Reaching a wanted volume per atom in CsAu (CsCl type) by adjusting the biaxial strain in the (110) plane

Using PBEsol in Quantum ESPRESSO, we search for the biaxial strain in the (110) plane at which the volume per atom of CsAu (CsCl type) equals 36.9 Å³ to within 0.1 Å³. The only settings at which we can run the calculation are 0, +0.8, +1.6 and +2.4 %.

Starting at +1.6 %, we obtain 36.5 Å³. So far the result is too low. Physics tells us that stretching a crystal usually gives it more volume, and following that hint we move to +2.4 %, where the value comes out at 36.9 Å³. That falls within the tolerance, so no further runs are needed, and the search is complete after two runs.